Biaxial strain in the (110) plane required for a given density in TiN (rock salt)

The biaxial strain in the (110) plane giving a density of 5.15 g/cm³ ± 0.02 g/cm³ for TiN (rock salt) is sought. Runs are made with PBE in CP2K. No settings other than -1.5, 0, +1.5 and +3 % can be run.

Run 1, at 0 %: 5.36 g/cm³. Because stretching a crystal usually lowers its density, and the value obtained so far is too high, the search was moved to +1.5 %. This run gave 5.25 g/cm³. The last two runs, joined by a straight line, put the target near +2.9 %. At +3 %, the nearest available setting, 5.14 g/cm³ is obtained. The result lies within the tolerance of the target, so the search was ended after three runs.

All runs described above are listed below in the order in which they were carried out.

```
strain (%),density (g/cm³)
0,5.36
1.5,5.25
3,5.14
```